# Density of Pd2Ge (P6_3/mmc) as a function of pressure

The pressure at which the density of Pd2Ge (P6_3/mmc) reaches 10.53 g/cm³, within 0.04 g/cm³, is sought by calculations with PBE in VASP 6.6.1. The available settings are limited to 0, 3, 6 and 12 GPa.

The initial calculation is performed at 0 GPa and yields 10.30 g/cm³. Because pressure raises the density, and the value so far is too low, the search was moved to 6 GPa. A value of 10.69 g/cm³ was found. A straight line through the last two runs reaches the target at about 3.5 GPa. The nearest available setting, 3 GPa, gives 10.51 g/cm³. With this, 10.53 g/cm³ is reached within the tolerance, and no further setting is tried.